### Finding the pressure that gives Cd3Hg2Te5 (R3m) the wanted lattice parameter c

This page tracks a search: what pressure brings the lattice parameter c of Cd3Hg2Te5 (R3m) to 56.9068 Å, to within 0.0400 Å? The calculations use PET-OMat-S in UPET. The workflow accepts only 0, 0.5, 1 and 1.5 GPa as settings, so the answer has to come from this list.

We start at 1.5 GPa and get 56.6820 Å. The current value is too low. Physics tells us that pressure usually shortens the lattice parameters. On that basis we pick 0.5 GPa next and get 57.1822 Å. A straight line through the last two points meets the target at roughly 1.05 GPa. At 1 GPa, the nearest setting, we get 56.9219 Å. This lies within the tolerance, so the search stops here after three runs.